Task: among 10 crystals of three elements, find one whose maximum zone-centre phonon frequency without LO shift is 380.1 cm⁻¹, within 20.0 cm⁻¹. Candidates are computed one after another. We use r2SCAN in the unnamed code. The mean atomic mass is known for all candidates. The table gives it.

| candidate | structure | mean atomic mass (u) |
|---|---|---|
| Si2GeSn | Pm | 61.9 |
| Al5RhW2 | P4/mmm | 75.7 |
| CaZnO2 | P-6m2 | 34.4 |
| SrZn2O3 | Cmmm | 44.4 |
| GaIn2Bi3 | I-4m2 | 154.4 |
| TaCo2Ag | P4/mmm | 101.7 |
| Cs2Ge2O3 | R-3m | 65.6 |
| Zn3CdSe4 | Pmm2 | 78.1 |
| MnZn6O8 | Fm-3m | 38.3 |
| HfZnN2 | P3m1 | 68.0 |

Earlier results for crystals of three elements show a pattern. Those with a higher mean atomic mass mostly have a lower maximum zone-centre phonon frequency without LO shift. This guides the choice. We start with Zn3CdSe4. The result is 222.5 cm⁻¹. The value falls short of the target. We pick a lower mean atomic mass. SrZn2O3 has 44.4 u and yields 594.6 cm⁻¹. The last two results define a straight line. It reaches the target at a mean atomic mass of roughly 63.8 u. The nearest candidate left is Cs2Ge2O3, at 65.6 u, which gives 642.2 cm⁻¹. Cs2Ge2O3 breaks the rule of thumb. Its result moved away from the target. The mean atomic mass does not settle the matter alone. We keep searching. To lower the result, the search moves to a higher mean atomic mass, choosing Al5RhW2 (75.7 u). Its result is 380.0 cm⁻¹. This crystal meets the target of 380.1 cm⁻¹. The search stops here.